### Progress on matching a set volume per atom among crystals that contain thulium

The question for this part of the work was which of 10 crystals that contain thulium reaches a volume per atom of 25.254 Å³, within 0.400 Å³. We answered it with MACE-MPA-0 calculations in MACE, one candidate after another. The following table lists the candidates together with their mean atomic mass, known in advance.

```
candidate  structure  mean atomic mass (u)
TmSb       rock salt                   145
TmCuAs2       P4/nmm                    96
TmAgGe         P-62m                   116
TmInAu2      Heusler                   169
TmCo2Si2      I4/mmm                    69
TmCd       CsCl type                   141
Li2TmIn      Heusler                    74
TmSb       NiAs type                   145
TmYAg2       Heusler                   118
TmSc         WC type                   107
```

Within crystals that contain thulium, earlier results show the mean atomic mass and the volume per atom rising together for the most part, with a higher mean atomic mass mostly meaning a larger volume per atom, and this informed the order of the search.

Our starting point was TmSb (NiAs type), for which the calculation gave 29.651 Å³.

With the value above the target, we moved to TmAgGe, whose mean atomic mass of 116 u is lower, and found 20.294 Å³.

The last two results, joined by a straight line, suggest a mean atomic mass of about 131 u. The nearest remaining candidate is TmCd (141 u), for which we found 25.329 Å³.

With this result the sought crystal had been found, and no further candidates were examined.